This example searches among 13 films with (001) faces. The goal is an ionisation energy of 5.31 eV, within 0.10 eV. Each run calculates one candidate with r2SCAN in VASP 6.6.1. The structures used here come from an earlier relaxation with PBE.

Earlier calculations give the band gap of each candidate. They are listed below.

| candidate | crystal structure | film | band gap (eV) |
|---|---|---|---|
| Ge(001) | P4_32_12 | 7.2 Å, H-capped | 1.722 |
| CdSb(001) | Pbca | 8.7 Å | 0.955 |
| ZnAs(001) | Pbca | 3.8 Å | 1.264 |
| SiGeO4(001) | P2_1/c | 4.7 Å | 4.756 |
| LaNbO4(001) | I4_1/a | 14.7 Å | 4.323 |
| Al4GeO8(001) | C2/m | 22.8 Å | 2.524 |
| ScAlO3(001) | Pnma | 9.9 Å | 4.038 |
| AgCl(001) | rock salt | 14.0 Å | 1.512 |
| HfO2(001) | I4_1/amd | 13.2 Å | 3.993 |
| Ta3N5(001) | Cmcm | 10.3 Å | 1.539 |
| PtSb2(001) | Pa-3 | 6.5 Å | 0.225 |
| Li2CO3(001) | C2/c | 5.8 Å | 5.717 |
| Ti3Se2O4(001) | – | 7 Å, Se at the surface | 0.818 |

Earlier results for films with (001) faces show that those with a larger band gap mostly have a higher ionisation energy. We use this to choose the next candidate.

We start with Ta3N5(001). The result is 4.97 eV.

The value is below the target. The next candidate should have a larger band gap. We take Al4GeO8(001), whose band gap is 2.524 eV. The result is 6.92 eV.

The last two results define a straight line. On it, the target falls at a band gap of about 1.711 eV. Ge(001) comes closest, with 1.722 eV, and gives 5.37 eV.

With 5.37 eV, Ge(001) meets the target. The search is over after three runs.